Suppose we need the minimum direct gap of Si3Ge5 (Cm) to be 0.42 eV, within 0.01 eV. Calculations with r2SCAN in GPAW tell us which biaxial strain in the (001) plane achieves this. Calculations are available only at the following settings: 0, +0.5, +1 and +1.5 %.

The search opens with a run at 0 %, which gives 0.45 eV. Starting at the limit of the range, the first run gave too high a value. The remaining settings all lie on one side of it. Of these, +1 % comes next. Its run gives 0.37 eV. From a linear estimate based on the last two runs, the target should be reached near +0.38 %. The closest setting we can use is +0.5 %, and it yields 0.41 eV. Since this agrees with 0.42 eV within the tolerance, the search is complete after three runs.